Searching crystals of space group P6_3/mmc that contain phosphorus for a chosen formation energy

Among 8 crystals of space group P6_3/mmc that contain phosphorus, one with a formation energy of -0.294 eV/atom, within 0.020 eV/atom, is wanted. The calculations are done with LDA in GPAW, candidate by candidate. The following table shows the known mean atomic mass of each candidate.

```json
[
  {"candidate": "Na3P", "mean atomic mass (u)": 24.99},
  {"candidate": "BaCuP", "mean atomic mass (u)": 77.28},
  {"candidate": "SrCuP", "mean atomic mass (u)": 60.71},
  {"candidate": "BP", "mean atomic mass (u)": 20.89},
  {"candidate": "K3P", "mean atomic mass (u)": 37.07},
  {"candidate": "Nb2PC", "mean atomic mass (u)": 57.20},
  {"candidate": "Ta2PC", "mean atomic mass (u)": 101.22},
  {"candidate": "V2PC", "mean atomic mass (u)": 36.22}
]
```

For crystals of space group P6_3/mmc that contain phosphorus, a higher mean atomic mass has mostly gone together with a lower formation energy in earlier results, and this helps us decide which candidate to try.

A first calculation for BaCuP gives -0.788 eV/atom.

That is too low. Moving to a lower mean atomic mass, we take K3P, whose mean atomic mass is 37.07 u. Its result is -0.296 eV/atom.

The search ends with K3P, whose value of -0.296 eV/atom meets the target.